## A crystal with a set formation energy among crystals that contain indium

The task is to find a crystal with a formation energy of -1.897 eV/atom, within 0.100 eV/atom, among 12 crystals that contain indium. Calculations run one by one with PBE+U in VASP. The following table gives the volume per atom of each candidate. All values come from earlier calculations.

| candidate | structure | volume per atom (Å³) |
|---|---|---|
| AlInCo2O5 | P6_3/mmc | 11.8 |
| GdIn4Pt | Pmma | 24.0 |
| Li3Mn2InO6 | C2/m | 10.2 |
| InCoF4 | P2_1/c | 14.3 |
| MnIn6Si2O9 | Fm-3m | 14.7 |
| Na2InCoF7 | Ima2 | 14.2 |
| Eu2Tb3In3 | P6_3/mcm | 31.1 |
| LiInNiF6 | P-31c | 11.8 |
| GdMnIn4 | Cmcm | 23.9 |
| Eu2In6RhPb2 | P4/mmm | 26.7 |
| Gd2In10Ni | I4/mmm | 26.9 |
| MnIn3Fe2O9 | Cmcm | 12.2 |

For crystals that contain indium, earlier results link volume per atom and formation energy. A larger volume per atom mostly means a higher formation energy. The next candidate is chosen on that basis.

First: Eu2Tb3In3. Result: -0.237 eV/atom. The value is too high, so the search moves to a smaller volume per atom. GdMnIn4 has 23.9 Å³, and its result is -0.143 eV/atom. Unexpected: GdMnIn4 ends up further from the target. The volume per atom is not the whole story. The search continues. Since the value exceeded the target, the next candidate was chosen with a smaller volume per atom. The calculation for LiInNiF6 (11.8 Å³) yielded -2.737 eV/atom. Linear estimate from the last two results: volume per atom of about 15.7 Å³. Nearest remaining candidate: MnIn6Si2O9, 14.7 Å³. Result: -1.936 eV/atom. The target was -1.897 eV/atom. This crystal meets it. No further candidates are needed.